### Finding the pressure at which TaV2 (cubic Laves) has a desired density

Using ABINIT with PBEsol, we searched for the pressure that brought the density of TaV2 (cubic Laves) to 11.01 g/cm³, within a tolerance of 0.01 g/cm³. Only the settings 0, 2, 4 and 6 GPa were available for the calculations.

We started at 4 GPa and obtained 10.91 g/cm³. It is known that pressure raises the density. As the current value was too low, 6 GPa was tried next and yielded 11.00 g/cm³. This met the target of 11.01 g/cm³ within the tolerance, completing the search after two runs.